We ask at which strain along [0001] under uniaxial stress the density of HfMoN2 (P-6) reaches 10.52 g/cm³, within 0.01 g/cm³, and answer this with calculations using PBE in VASP 6.6.1. Runs are available at 0, +1, +2 and +3 % and at no other settings.

The first run, at +1 %, gives 10.64 g/cm³. The current result is too high, and stretching a crystal usually lowers its density. The next run therefore uses +2 % and yields 10.58 g/cm³. A linear estimate places the target at about +3.0 %. Taking the nearest available setting, +3 %, we obtain 10.52 g/cm³. This meets the target of 10.52 g/cm³ within the tolerance, so no further runs are needed.